This workflow looks for the pressure that brings the lattice parameter a of KLaZr2O6 (Pmm2) to 4.067 Å, allowing a deviation of 0.003 Å, and answers the question with PBEsol calculations in GPAW 26.7.0. Calculations are limited to a fixed set of settings, namely 0, 2, 4, 6 and 8 GPa.

At 0 GPa, the starting point, the result is 4.084 Å. The latest result is too high. The next setting is taken from the side indicated by the fact that pressure usually shortens the lattice parameters, so the search proceeds to 4 GPa, where the value is 4.050 Å.

From the last two points, a linear estimate places the target at roughly 2.0 GPa. The run at 2 GPa, the closest setting on offer, returns 4.066 Å. With this, the target of 4.067 Å is met within the tolerance, and no further runs are needed.